Using PBEsol in GPAW, we compute the electron affinity of 15 films that contain zirconium one by one until a candidate reaches 2.1 eV within 0.1 eV.

Earlier calculations provide the band gap of each candidate, listed in the following table.

| candidate | crystal structure | film | band gap (eV) |
|---|---|---|---|
| ZrHfO4(001) | P2_1/c | 10.7 Å | 3.561 |
| ZrSiN2F2(010) | Fdd2 | 7.4 Å | 2.707 |
| ZrGeO4(100) | I-4m2 | 5.7 Å | 2.653 |
| ZrSiGe2O8(100) | Cmmm | 9.3 Å | 0.958 |
| ZrHfS4(010) | P2_1/c | 6.3 Å | 2.168 |
| Zr3Ti2O10(100) | – | 9 Å, Ti at the surface | 1.690 |
| ZrHgS3(11-20) | R-3c | 9.9 Å | 1.048 |
| Zr3Sn2O10(100) | – | 9 Å, Sn at the surface | 0.541 |
| ZrS2(100) | Pca2_1 | 12.8 Å | 1.092 |
| SrZrO3(001) | Pnma | 11.5 Å | 3.784 |
| ZrGeTe4(110) | Cmc2_1 | 11.5 Å | 0.480 |
| ZrSiO4(100) | I-4m2 | 3.7 Å | 3.769 |
| Zr3Hf2O10(100) | – | 9 Å, Hf at the surface | 3.232 |
| ZrO2(110) | I4_1/amd | 7.1 Å | 3.225 |
| ZrSiC2(11-20) | P3m1 | 6.6 Å | 0.224 |

The choice of candidates follows a trend seen in earlier results for films that contain zirconium. In these, a larger band gap usually comes with a smaller electron affinity.

ZrSiC2(11-20) comes first, with a calculated electron affinity of 3.7 eV. This is too high, so we turn to a crystal with a larger band gap: ZrHfS4(010), with a band gap of 2.168 eV, gives 4.6 eV. Contrary to the rule of thumb, ZrHfS4(010) takes the value further from the target. The band gap evidently does not decide the outcome alone, and the search goes on. A larger band gap should lower the result, so we calculate SrZrO3(001), with 3.784 eV, and find 2.1 eV. This crystal fulfils the criterion, which concludes the search.